At which pressure does the density of Al2Au (antifluorite) reach 7.96 g/cm³, within 0.04 g/cm³? Calculations with PBEsol in ABINIT 10.8.3 answer this. Calculations can be done for 0, 4, 8, 12 and 16 GPa and for no other setting.

First run: at 0 GPa, the value is 7.69 g/cm³.

The value so far is too low. We know that pressure raises the density. This points to 4 GPa as the next setting. It gives 7.94 g/cm³. This is close enough to the target of 7.96 g/cm³. The search is complete.